Finding the thickness of a film with (010) faces that gives KSb (P2_1/c) a target mean nearest-neighbour distance

Here we search for the thickness of a film with (010) faces that brings the mean nearest-neighbour distance of KSb (P2_1/c) to 3.1474 Å within 0.0030 Å, using PBE in VASP 6.6.1. The available settings are 7.1, 10.6, 14.2 and 17.7 Å, and no others can be used for a run.

The first run, at 10.6 Å, gives 3.1989 Å. The value is above the target, but one run does not show the direction. So we try 17.7 Å, which gives 3.2145 Å. Since the result moved away from the target, we try the other side at 7.1 Å, which gives 3.1473 Å. With this, we are within the tolerance of the target, and no further runs are needed.